Crystals that contain oxygen: selection of a candidate by mean nearest-neighbour distance

This search examines 10 crystals that contain oxygen for a mean nearest-neighbour distance of 1.985 Å, with a tolerance of 0.010 Å. Each candidate is calculated individually with PBEsol, using CP2K.

The following table gives the known mean atomic mass for every candidate.

```
candidate           mean atomic mass (u)
BaNbAl2O6 (R32)                    38.02
TaAlO4 (I4_1md)                    45.32
NbO2 (P4_2/mnm)                    41.63
RbHf2AlO6 (P4/mmm)                 56.54
TiGeO4 (R-3m)                      30.75
Cd2HgO3 (Cm)                       78.90
MnBiO4 (Cmcm)                      54.65
MgWO4 (I4_1/amd)                   45.36
MgNi4O8 (R-3m)                     29.77
Ba2HfVO6 (P4/mmm)                  60.01
```

The choice of candidates is guided by earlier results for crystals that contain oxygen, in which a higher mean atomic mass mostly accompanies a larger mean nearest-neighbour distance.

The search begins with MgNi4O8, which gives 1.906 Å.

This is too low, so a crystal with a higher mean atomic mass is taken next. The choice is NbO2, with a mean atomic mass of 41.63 u, and it gives 2.020 Å.

A linear estimate from the two latest results gives a mean atomic mass of approximately 37.99 u. Of the candidates not yet calculated, BaNbAl2O6 lies nearest at 38.02 u, and it yields 1.989 Å.

This crystal therefore meets the target of 1.985 Å, and the search concludes after three runs.